Searching crystals that contain aluminium for a given longitudinal speed of sound

Which of 13 crystals that contain aluminium has a longitudinal speed of sound of 6.196 km/s, within 0.100 km/s? The longitudinal speed of sound was calculated for one candidate at a time with MACE-MPA-0 in MACE 0.3.16. The known mean atomic masses of the candidates are as follows.

| candidate | mean atomic mass (u) |
|---|---|
| AlIn2BO6 (R32) | 36 |
| ScAl3Ga2B2N8 (Cm) | 25 |
| Zn2AlGa3O8 (R-3m) | 35 |
| Nb3AlCo8 (C2/m) | 65 |
| ZrTaAlC (P-6m2) | 78 |
| SrHfAl2O6 (P4/mmm) | 42 |
| Al3CuP2Se2 (P-4m2) | 46 |
| Sc4AlIn3N8 (Pm) | 41 |
| NbAl6Mo (Cmmm) | 44 |
| AlIn2Fe3Co6 (Immm) | 65 |
| Al2CoRu (I4/mmm) | 53 |
| ScAlGa2In4O12 (P1) | 43 |
| AlGa3Sb2P2 (Amm2) | 68 |

Earlier results for crystals that contain aluminium show that those with a higher mean atomic mass mostly have a lower longitudinal speed of sound. This tendency guides the choice of the next candidate.

1. Starting with SrHfAl2O6, the result is 6.981 km/s.
2. The next candidate is Al2CoRu, selected for its higher mean atomic mass of 53 u, since the previous value was too high. Its result is 7.100 km/s.
3. With Al2CoRu, the result departed from the target despite the rule of thumb. Other factors besides the mean atomic mass evidently play a part, and the search goes on. To lower the result, a candidate with a higher mean atomic mass is needed. Nb3AlCo8, at 65 u, gives 6.175 km/s.

This is the crystal that was looked for, and the search concludes after three runs.